Question: at which share of Sr replaced by Ba does Sr2ZrO4 (I4/mmm) reach a mean nearest-neighbour distance of 2.255 Å, to within 0.005 Å? The answer comes from SevenNet-0 calculations run in SevenNet 0.13.0. We only have calculations at 0, 25, 50, 75 and 100 %, so those are the settings to choose from.

We start at 50 %, which gives 2.234 Å. Too low so far. To see which way the value moves, we add a run at 25 %, which gives 2.210 Å. From the last two runs, a linear estimate gives roughly 72 %. The next run is at 75 %, the nearest available, and gives 2.258 Å. That is within the tolerance, so the search stops here.

The table below lists every run from the text above, from first to last.

| share replaced (%) | mean nearest-neighbour distance (Å) |
|---|---|
| 50 | 2.234 |
| 25 | 2.210 |
| 75 | 2.258 |